Task for Ga2O3 (R-3c): tune the share of Ga replaced by In until the refractive index hits 2.087, within 0.007. All runs use PBEsol in VASP 6.6.1. The setup allows runs at 0, 25, 50 and 75 % and at no other settings.

First run at 50 %: 2.187. The result lies above the target. To find out which way to go, we run at 25 % and get 2.140. Still short of the target after a step in the right direction. A run further on, at 0 %, gives 2.091. The result falls within the tolerance, and the search ends.